A search over biaxial strain in the (0001) plane for a target density in ZrHf2S6 (P-3m1)

Aim of this experiment: find the biaxial strain in the (0001) plane that brings the density of ZrHf2S6 (P-3m1) to 5.574 g/cm³ (tolerance 0.010 g/cm³). Method: PBE+D3(BJ), as implemented in VASP 6.6.1. No settings other than -2.25, -1.5, -0.75 and 0 % can be used for a run.

Run 1 is made at 0 %. Result: 5.470 g/cm³. Known from physics: stretching a crystal usually lowers its density. With the current value too low, the search moves to −0.75 % and obtains 5.538 g/cm³.

The last change helped but did not go far enough. Going on to −1.5 % gives 5.608 g/cm³. Result of the search: no setting found. Neighbouring settings −1.5 % and −0.75 % give values on either side of the target of 5.574 g/cm³, and both are outside the tolerance. Closest setting: −1.5 %, at 5.608 g/cm³. Linear estimate for the target: about −1.14 %.